The aim is to find, among 10 crystals of four elements, one with a mean nearest-neighbour distance of 2.114 Å to within 0.020 Å. Each candidate was calculated in turn with PBEsol in the unnamed plane-wave code. Known values of the mean atomic mass for the candidates are as follows.

| candidate | mean atomic mass (u) |
|---|---|
| Hf5Cr2WN8 (Cm) | 80.8 |
| SiGePb6O2 (P4/mmm) | 137.6 |
| Ni2CuPdSn4 (P2/m) | 95.3 |
| Cs4HfGeCl12 (R-3m) | 67.1 |
| Cs2AgAuO2 (Fmmm) | 100.4 |
| Ba2ZrRuO6 (Fm-3m) | 56.3 |
| CsAg2BrCl2 (P2_1/m) | 83.2 |
| W2MoSi4Ge2 (Cm) | 80.1 |
| TiAlNiRh (P4mm) | 59.1 |
| TaVMoO8 (Cm) | 41.4 |

Going by earlier results for crystals of four elements, candidates with a higher mean atomic mass should mostly have a larger mean nearest-neighbour distance, so the choice is made on that basis.

The first candidate is CsAg2BrCl2, with a mean nearest-neighbour distance of 2.723 Å. The result is above the target, so we moved to Ba2ZrRuO6, whose mean atomic mass is lower at 56.3 u. It gives 2.175 Å. Above the target, hence a lower mean atomic mass: TaVMoO8, with 41.4 u, gives 1.788 Å. No crystal was found. On the evidence gathered and the rule steering the search, the mean atomic mass ought to lie between 41.4 u and 56.3 u, and no untried candidate has a mean atomic mass in that range. The best result was Ba2ZrRuO6's, at 2.175 Å.